This search looks for the biaxial strain in the (0001) plane that brings the maximum atomic spin moment of TiCoGe (P-62m) to 0.258 μB, within 0.020 μB, using PBEsol in VASP 6.6.1. Calculations are available at -0.8, 0, +0.8 and +1.6 % and at no other settings.

Starting at 0 %: 0.130 μB.

This falls short, and the right direction is not yet known. A second run at +1.6 % gives 0.362 μB.

By a straight line through the last two points, the target lies at about +0.88 %. The run at +0.8 %, the closest setting available, gives 0.259 μB.

The search ends with this run, as the result lies within the tolerance.